Search for a target maximum zone-centre phonon frequency without LO shift among crystals of three elements

The maximum zone-centre phonon frequency without LO shift of 16 crystals of three elements is calculated one candidate after another with GFN1-xTB in tblite, until one is within 30.00 cm⁻¹ of 263.63 cm⁻¹. Earlier calculations provide the bulk modulus for all candidates, as listed below.

```
candidate  structure  bulk modulus (GPa)
Si4SnC5          R3m              199.72
In2AsP            C2               59.86
Ge6SnPb           Pm               60.56
Cu5AuCl6          R3               56.35
ZrSi5N8           Pm              153.17
Si3SnC4           Cm              191.28
Si5Ge8Sn3         Cm               72.81
Si4SnC5         Imm2              194.59
Si2PbN4       P2_1/m              104.01
Si4PbC5           Cm              183.03
NaAg3I4        P-43m               33.98
Al6AsP5         Pmm2               69.79
Al3AsP2        P-4m2               69.47
GeSiC2          P3m1              184.80
Ti4CN3          C2/m              243.45
In6AsP5         P3m1               65.17
```

Among crystals of three elements, a higher bulk modulus has mostly gone together with a higher maximum zone-centre phonon frequency without LO shift in earlier results, and the choice was made accordingly.

Al3AsP2 is calculated first. Its maximum zone-centre phonon frequency without LO shift is 424.58 cm⁻¹.

The value exceeds the target. Next is NaAg3I4, whose bulk modulus is lower, at 33.98 GPa. The result is 199.31 cm⁻¹.

A straight line through the last two results puts the target at a bulk modulus of about 44.11 GPa. Of the candidates left, Cu5AuCl6 comes nearest, with 56.35 GPa, and it gives 254.53 cm⁻¹.

Since the result agrees with 263.63 cm⁻¹, this crystal is the one that was looked for.